The ionisation energy of 14 films with (11-20) faces is calculated one candidate at a time, with HSEsol in VASP, until one comes within 0.100 eV of 11.402 eV. The crystal structures were relaxed beforehand with r2SCAN, a different method from the one used for these values.

Values of band gap from earlier calculations are available for all candidates and are given below.

\begin{tabular}{lrrr}
\hline
candidate & crystal structure & film & band gap (eV) \\
\hline
ScInO3(11-20) & R3c & 10.8 Å & 3.407 \\
Si3Sn(11-20) & P3m1 & 6.0 Å, H-capped & 2.683 \\
Y2ScAlO6(11-20) & P-6m2 & 5.3 Å & 4.317 \\
Si2Ge(11-20) & P3m1 & 7.8 Å, H-capped & 1.813 \\
InN(11-20) & wurtzite & 5.4 Å & 1.185 \\
RbSbF6(11-20) & R-3 & 11.6 Å & 7.585 \\
MgZnO2(11-20) & R-3m & 7.5 Å & 2.249 \\
NaCrSe2(11-20) & R-3m & 7.3 Å & 0.953 \\
HgCdTe2(11-20) & P3m1 & 4.6 Å & 2.583 \\
Al3In2P5(11-20) & R3m & 4.0 Å & 2.791 \\
InAs(11-20) & wurtzite & 8.6 Å & 1.650 \\
MgZn4S5(11-20) & R3m & 3.9 Å & 4.154 \\
Cd5Te4S(11-20) & R3m & 9.0 Å & 2.105 \\
AlGeP(11-20) & P3m1 & 9.8 Å & 0.808 \\
\hline
\end{tabular}

For films with (11-20) faces, a larger band gap has in earlier results usually been accompanied by a higher ionisation energy. The next candidate was selected accordingly.

The first calculation, for NaCrSe2(11-20), yields an ionisation energy of 5.108 eV. Since the result is too low, RbSbF6(11-20) is chosen next for its larger band gap of 7.585 eV. Its calculated value is 11.470 eV. Its value lies within the tolerance, and it is thus the crystal sought.